We look for a crystal with a minimum direct gap of 1.78 eV, within 0.08 eV, among 9 crystals of space group R3m. Each candidate is calculated separately with PBEsol, using VASP. The mean atomic mass of each candidate is known beforehand and appears in the table below.

| candidate | mean atomic mass (u) |
|---|---|
| MgZn4SeS4 | 49.30 |
| Al2Ga3P5 | 41.80 |
| Ge4SnTe4S | 95.17 |
| HfTiPb2O6 | 73.68 |
| Sb3AsSe3 | 96.73 |
| Al4GaAsP4 | 37.65 |
| NaAgBrF | 57.44 |
| Mg4Se3S | 45.77 |
| CdPb4Te4S | 148.37 |

Among crystals of space group R3m, a higher mean atomic mass has mostly gone together with a smaller minimum direct gap in earlier results, and the search uses this as a guide.

The first candidate is Ge4SnTe4S, and its minimum direct gap comes out as 0.42 eV. To raise the value toward the target, we move to a lower mean atomic mass with Al4GaAsP4, whose mean atomic mass is 37.65 u. Its result is 1.74 eV. This is the crystal the search was looking for, so no further candidates need to be checked.